Using PET-OMat-S in UPET, we search for the share of P replaced by As at which Au2P3 (C2/m) has a Debye temperature of 189.9 K, to within 3.0 K. Calculations are available only at 16.7, 66.7, 83.3 and 100 %.

Starting at 83.3 %, we obtain 179.6 K. This is below the target, and a single run does not show which way to move, so a second run is made at 66.7 %. It gives 188.3 K. This value falls within the tolerance, and no further runs are needed.